The maximum zone-centre phonon frequency without LO shift of Ga2TeSe (P-6m2) should reach 286 cm⁻¹, within 1 cm⁻¹. The pressure needed for this is found from rVV10 calculations in the unnamed code. Calculations are available only at the following settings: 0, 1, 2, 3 and 4 GPa.

The first run, at 0 GPa, gives 275 cm⁻¹.

Since the first run sat at the edge of the available settings and fell short, the next run uses 2 GPa from the remaining side. The result is 286 cm⁻¹. With this value inside the tolerance, the search is complete after two runs.